At which share of Ti replaced by Pd does the lattice parameter c of TiO2 (I4_1/amd) reach 9.37 Å, within 0.01 Å? I answer this with PBEsol calculations in the unnamed plane-wave code. I can only run the calculations at 0, 5.56, 10 and 25 %, so the answer must be picked from these settings.

I begin with 10 %, which yields 9.50 Å. I am above the target and do not yet know in which direction to go. At 5.56 % I get 9.52 Å. Wrong direction. I therefore try 25 % on the opposite side, which gives 9.37 Å. Close enough: the search finishes here, after three runs in total.

I summarize the runs described so far in this table, keeping the order in which they were done.

```
share replaced (%)  c (Å)
10                   9.50
5.56                 9.52
25                   9.37
```